This search asks which biaxial strain in the (111) plane gives CaF2 (fluorite) a density of 3.29 g/cm³, to within 0.01 g/cm³. Each step is a PBEsol calculation in Quantum ESPRESSO 7.5. We can compute the crystal only at -1, 0, +1 and +2 %.

At +1 %, the calculation returns 3.23 g/cm³. So far the result is too low, and physics points the way: stretching a crystal usually lowers its density. The search therefore tries 0 % and obtains 3.26 g/cm³. A linear estimate from the last two results points to about -1.0 %. We run the closest setting, -1 %, and get 3.29 g/cm³. The value falls inside the tolerance around the target, which ends the search after three runs.